Which of 12 crystals of two elements has a volume per atom of 11.8 Å³, within 0.7 Å³? To find out, the volume per atom is calculated for one candidate at a time with RPBE in VASP. Below, the candidates are listed together with their mean atomic mass, which is already known.

| candidate | structure | mean atomic mass (u) |
|---|---|---|
| AgO | Cccm | 61.93 |
| YHg | CsCl type | 144.75 |
| MnO | zinc blende | 35.47 |
| MoSi2 | P6_222 | 50.71 |
| CdSe | zinc blende | 95.69 |
| TiSi2 | Fddd | 34.68 |
| ScF3 | ReO3 type | 25.49 |
| Al2O3 | R-3c | 20.39 |
| CuO | P4_2/mmc | 39.77 |
| AlN | rock salt | 20.49 |
| CaSe | rock salt | 59.52 |
| CaO | R-3m | 28.04 |

For crystals of two elements, earlier results suggest that the mean atomic mass and the volume per atom tend to rise together: a higher mean atomic mass mostly comes with a larger volume per atom. This guides the choice of candidates.

The first candidate is MoSi2, and its volume per atom comes out as 13.7 Å³. That result is too high, so a crystal with a lower mean atomic mass comes next: CuO, whose mean atomic mass is 39.77 u. It gives 11.7 Å³. Because this result meets the target of 11.8 Å³ within the tolerance, this crystal is the one the search was after.